Among 10 crystals of space group R-3m, one with an elastic constant C44 of 54.9 GPa is wanted. Results within 3.0 GPa count as a match. The elastic constant C44 comes from PBE calculations in SIESTA 5.4.2, done for one candidate after another.

The next table shows one value per candidate. It is the volume per atom, taken from earlier calculations.

```
candidate  volume per atom (Å³)
RbKH2                     25.55
NiO                        9.22
GaP                       21.36
Ti2Al3                    16.99
Sb                        32.11
Zn2BiBr                   24.79
MgGeN2                     9.98
GaInSb2                   27.14
PdPt4                     15.51
NiW                       13.87
```

We use a trend to guide the search. For crystals of space group R-3m, earlier results link a larger volume per atom to a lower elastic constant C44 in most cases.

The search begins with RbKH2. Its elastic constant C44 is 10.0 GPa.

The value lies below the target. A crystal with a smaller volume per atom is therefore next. This is Ti2Al3, at 16.99 Å³. The result is 68.4 GPa.

I drew a straight line through the last two results. It meets the target at a volume per atom of roughly 18.97 Å³. GaP is nearest to this, with 21.36 Å³, and gives 41.4 GPa.

After three runs, no matching crystal was found. The search rule and the earlier results set the expected volume per atom between 16.99 Å³ and 21.36 Å³. However, no untried candidate has a volume per atom in this interval. The nearest result belongs to GaP, with a value of 41.4 GPa.